Consider MnAu2 (I4/mmm). Calculations with PBE in VASP are used to find the pressure at which its lattice parameter a equals 3.3967 Å, to within 0.0060 Å. Only the settings 0, 5, 10 and 15 GPa are open to calculation, so the search proceeds over this list alone.

A first calculation at 10 GPa yields 3.3148 Å. So far the value is too low. Since pressure usually shortens the lattice parameters, the next setting should lie on the side that corrects this, and we therefore try 5 GPa, which gives 3.3524 Å. A linear estimate from the last two points puts the target at roughly -0.9 GPa, so the next run is at 0 GPa, the nearest setting we can use. It yields 3.3999 Å. That is close enough to 3.3967 Å to meet the tolerance, and the search is therefore finished.